At which share of O replaced by S does MgO (rock salt) have a band gap of 2.93 eV, within 0.06 eV? To find out, we run PBE calculations in Quantum ESPRESSO at several settings. Here the available settings are 0, 25, 50 and 100 %, and results exist for no others.

A first calculation at 25 % yields 3.60 eV. That lies above the target. To learn which way to move, we add a run at 0 %, which gives 4.47 eV. On a straight line through the last two points, the target lies at about 44 %. The closest setting we can use is 50 %, and there the result is 3.06 eV. We are closer but not yet there, so the next run goes further, to 100 %, and gives 2.76 eV. The search therefore stops without success. The results for 50 % and 100 %, two neighbouring settings, enclose 2.93 eV, but neither is within the tolerance. We report 50 % as the closest, with 3.06 eV, and note that a straight line between the two results reaches the target at about 72 %.